Target maximum zone-centre phonon frequency without LO shift within crystals of space group Cm

Calculations with MACE-MPA-0 in MACE, one candidate at a time, look for a maximum zone-centre phonon frequency without LO shift of 333.36 cm⁻¹ within 10.00 cm⁻¹ among 8 crystals of space group Cm. The candidates with their known mean atomic mass:

```
candidate	mean atomic mass (u)
Al5InAs3P3	47
TaNbC2	74
Ba3HfTi2O9	55
AlGa2BAs4	60
In6As5P	91
Cu2HgSiTe3Se	102
Sc3Zn2InO8	36
Co3Ni3As4P2	60
```

For crystals of space group Cm, earlier results link a higher mean atomic mass mostly to a lower maximum zone-centre phonon frequency without LO shift. The choice of candidates follows this. Starting with AlGa2BAs4: maximum zone-centre phonon frequency without LO shift 421.80 cm⁻¹. The value is above the target, so the next candidate has a higher mean atomic mass. This is TaNbC2 (74 u), which gives 511.35 cm⁻¹. Against the rule of thumb, the result for TaNbC2 moved away from the target. Mean atomic mass alone does not decide it. Search continues. Since the value is too high, the next candidate should have a higher mean atomic mass. Cu2HgSiTe3Se, with 102 u, gives 330.17 cm⁻¹. This crystal is the one looked for, and the search ends here.